To find which of 15 crystals that contain germanium reaches a heat capacity at 300 K of 24.35 J/(K·mol of atoms) within 0.30 J/(K·mol of atoms), the candidates are calculated one by one with PET-OMAD-S in UPET 0.3.1.

Values of the mean nearest-neighbour distance, known from earlier calculations, are collected below for all candidates.

```
candidate              mean nearest-neighbour distance (Å)
SrGaGeH (P3m1)                                      2.1128
Ge5Sn (I-4m2)                                       2.5002
GeO2 (Pa-3)                                         1.9247
Li2AuGe (F-43m)                                     2.6587
HfNiGe (half-Heusler)                               2.5083
Ni2SiGe3 (Pn-3m)                                    2.4242
Ge5C3 (P-43m)                                       2.0804
Ca2Ge (antifluorite)                                3.0796
CdGeAs2 (I-42d)                                     2.4930
GeC7 (P-43m)                                        1.6434
HfGeTe (P4/nmm)                                     2.8290
CaPd2Ge2 (I4/mmm)                                   2.6408
Mg8Ge3Pb (Pm-3m)                                    2.7911
Zr2SiGeO8 (I-4)                                     1.7887
Mg8Si3Ge (Pm-3m)                                    2.7400
```

As earlier results for crystals that contain germanium show, those with a larger mean nearest-neighbour distance tend to have a higher heat capacity at 300 K, which serves as a guide in choosing candidates. With Ge5Sn as the first candidate, the result is 23.50 J/(K·mol of atoms). To bring the value up, the next candidate is CaPd2Ge2, whose mean nearest-neighbour distance is larger at 2.6408 Å. The result is 24.58 J/(K·mol of atoms). With this result inside the tolerance, the search among crystals ends after two runs.